Target: a change in volume per atom of 4.29 %, within 0.20 %. The candidates are 12 chlorine-doped crystals. We run r2SCAN+rVV10 calculations in the unnamed plane-wave code, one crystal after another.

For each candidate, the distance to the site's neighbours is known from earlier calculations. The table lists these values.

```
candidate	crystal structure	defect	mean distance to neighbours (Å)
Ag2HgGeTe3S	Cm	Cl-doped, cell of 32 atoms	2.63
TaS2	P6_3/mmc	Cl-doped, cell of 24 atoms	2.59
Cu2SiS3	Cmc2_1	Cl-doped, cell of 36 atoms	2.55
HfCu2Se3	C2/m	Cl-doped, cell of 24 atoms	2.85
FeSbO4	Cmmm	Cl-doped, cell of 24 atoms	2.37
CrO3	Ama2	Cl-doped, cell of 32 atoms	2.23
WMo3Te7Se	P3m1	Cl-doped, cell of 48 atoms	2.50
LuScAl2O6	P-3m1	Cl-doped, cell of 30 atoms	2.18
CuInS2	I-42d	Cl-doped, cell of 32 atoms	2.70
Li3AsO4	Pmn2_1	Cl-doped, cell of 32 atoms	2.32
Sr2NbAlO6	Fm-3m	Cl-doped, cell of 40 atoms	2.25
Ni2SiO4	spinel	Cl-doped, cell of 28 atoms	2.11
```

The choice is guided by earlier results for chlorine-doped crystals. They show that a larger distance to the site's neighbours mostly comes with a smaller change in volume per atom.

1. For Cl-doped Ag2HgGeTe3S, the first candidate, we get 2.45 %.
2. Since the value is too low, we look for a smaller distance to the site's neighbours. Cl-doped WMo3Te7Se has 2.50 Å. It gives -0.79 %.
3. Against expectation, Cl-doped WMo3Te7Se lands further from the target. Other factors besides the distance to the site's neighbours play a role. Since the value is too low, we look for a smaller distance to the site's neighbours. Cl-doped LuScAl2O6 has 2.18 Å. It gives 4.35 %.

The result is close enough to the target. So this crystal is the one we wanted.